Problem: find the strain along [010] under uniaxial stress for which the mean nearest-neighbour distance of NbRuO4 (Cmmm) equals 2.0341 Å within a tolerance of 0.0003 Å. Calculations use MACE-MPA-0 in MACE. Consider only -2.4, -1.2, 0, +1.2 and +2.4 %, since runs at any other setting are not possible here.

At +1.2 %, the calculation yields 2.0336 Å. The value so far is too low. Since stretching a crystal usually moves its atoms apart, the next setting is +2.4 %. It gives 2.0343 Å.

The tolerance is satisfied, and the search is complete. An interpolation between the calculated points places an exact 2.0341 Å at roughly +2.06 %.